### The pressure required for a prescribed bulk modulus in KF (rock salt)

I ask at which pressure the bulk modulus of KF (rock salt) reaches 48.1 GPa, within 5.0 GPa, and answer this with PBEsol calculations in VASP 6.6.1. The settings available to me were 0, 5, 10 and 15 GPa, and I have no results in between.

A first calculation at 15 GPa results in 100.1 GPa. I began at an extreme of the setting range and obtained a value above the target. That left settings on one side only, and I continued with 5 GPa, which yielded 57.2 GPa.

Since the previous step went the right way but not far enough, the next run is at 0 GPa. The result is 34.1 GPa. I could not find a setting that reaches 48.1 GPa within the tolerance. The neighbouring settings 0 GPa and 5 GPa bracket the target, yet both miss it. I report 5 GPa as the closest, at 57.2 GPa, and a straight line between the two results crosses the target at roughly 3.0 GPa.